Target lattice parameter b of Al6Cu2Ir (P2/m) and the pressure that yields it

For Al6Cu2Ir (P2/m), we vary the pressure until the lattice parameter b matches 4.206 Å within 0.010 Å. All runs use r2SCAN in VASP. The available settings are limited to 0, 4, 8, 12 and 16 GPa.

At 0 GPa, the first calculation yields 4.230 Å. The current value is too high. Since pressure usually shortens the lattice parameters, the next run uses 4 GPa and gives 4.173 Å. Between 0 GPa and 4 GPa, two adjacent settings, the result passes the target of 4.206 Å, but neither run lands within the tolerance. We report 0 GPa as the closest, with 4.230 Å. Linear interpolation places the target at about 1.7 GPa.